Question: which of 13 crystals of three elements has a minimum direct gap of 4.32 eV, within 0.20 eV? The minimum direct gap is calculated with HSE06 in VASP 6.6.1, one candidate at a time. Before these calculations, the structures were relaxed with r2SCAN.

The mean atomic mass of each candidate is already known:

```
candidate         structure  mean atomic mass (u)
HfSi5Ge6                 Cm                    63
BaZrS3     cubic perovskite                    65
In3As2P                Imm2                    88
ScIn3N4               Pm-3m                    56
ZrTiO4                 C2/m                    34
YIn3N4                Pm-3m                    61
Mg5CdTe6               P31m                    83
In8As5P3               Amm2                    87
Ta2ZnO6            P4_2/mnm                    58
Zn4CdO5               I-4m2                    45
HfTi3O8                C2/m                    38
MgHg4Te5              I-4m2                   146
Na2Sb4O11              R-3c                    42
```

Earlier data on crystals of three elements help here. Those with a higher mean atomic mass tend to have a smaller minimum direct gap. So the mean atomic mass points to the next candidate. HfTi3O8 is calculated first. It gives 3.41 eV. The result is below the target. So the next pick is ZrTiO4, with a lower mean atomic mass of 34 u. It gives 4.49 eV. The tolerance is met, so this is the crystal we wanted.